## Matching a wanted Debye temperature within a set of crystals that contain lithium

The task is to find, among 11 crystals that contain lithium, a crystal with a Debye temperature of 392.7 K, within 10.0 K. We calculate the Debye temperature for one candidate after another, with LDA in GPAW 26.7.0. For reference, we list the volume per atom of each candidate. These values come from earlier calculations.

```
candidate      structure  volume per atom (Å³)
LiAlTe2             R-3m                22.960
LiAlSe2             R-3m                17.877
Li6H5F              C2/m                 7.729
BaLiBi          P6_3/mmc                31.181
Na2LiY3S6           C2/m                20.513
LiAlGe      half-Heusler                17.223
Li2Se       antifluorite                16.918
CaLiAs             P-6m2                20.191
LiAgS               Cmcm                17.273
Li2AlGaTe4           I-4                28.365
LiYTe2              R-3m                26.524
```

The choice is guided by what earlier results show for crystals that contain lithium. Within this group, a larger volume per atom mostly comes with a lower Debye temperature.

The first candidate is Li2AlGaTe4, and its Debye temperature comes out as 186.9 K. That lies below the target, so we look for a smaller volume per atom. The choice is LiAlTe2, whose volume per atom is 22.960 Å³, and the result is 282.3 K. From a linear estimate based on the last two runs, the target should lie at a volume per atom near 16.705 Å³. The closest candidate left is Li2Se, with 16.918 Å³. Its result is 392.2 K. This is close enough to the target, so we have found the crystal in question.